**Searching crystals of space group Cmmm for a wanted degree of spin polarisation near the Fermi level**

Our task is to find, among 10 crystals of space group Cmmm, a crystal whose degree of spin polarisation near the Fermi level is 91.60 %, within 3.00 %. We use r2SCAN in the unnamed plane-wave code and calculate one candidate after another. Before these calculations, the crystal structures had been relaxed with a different method, PBE.

Here is the mean atomic mass of each candidate, which is already known:

| candidate | mean atomic mass (u) |
|---|---|
| Ag2Pt3Ru5 | 130.6 |
| TiTaO4 | 48.8 |
| TaMn | 117.9 |
| Fe3Co | 56.6 |
| MnCo3 | 57.9 |
| TaMoO4 | 56.8 |
| MnRu3 | 89.5 |
| Ag2Ir3Ru5 | 129.8 |
| TiVO4 | 27.1 |
| Fe5Co | 56.4 |

We can use a trend seen in earlier results for crystals of space group Cmmm. Those with a higher mean atomic mass mostly have a lower degree of spin polarisation near the Fermi level, which tells us where to look.

The first candidate is Fe5Co, which gives 52.46 %. That is too low, so next we try a crystal with a lower mean atomic mass: TiVO4, whose mean atomic mass is 27.1 u. It gives 100.00 %. To bring the value down, we go to a crystal with a higher mean atomic mass: TiTaO4, at 48.8 u. This gives 75.44 %. Here the search comes to an end without a hit. To see why, look at the range: based on what we have computed and the rule behind the search, the mean atomic mass should sit between 27.1 u and 48.8 u. Every candidate still left lies outside it. Of the crystals we did compute, TiVO4 came closest, with 100.00 %.